Calculations with PET-OMat-S+D3(BJ) in UPET 0.3.1 are used to find out at which biaxial strain in the (0001) plane the density of HfSe2 (CdI2 type) equals 7.520 g/cm³, within 0.030 g/cm³. Only the following settings are available for runs: -3, -1.5, 0, +1.5 and +3 %.

A first calculation at 0 % yields 7.673 g/cm³. At this stage the value is too high. Physics helps with the next step: stretching a crystal usually lowers its density. We therefore choose +1.5 %, which gives 7.503 g/cm³. That is within the tolerance, and the search is complete.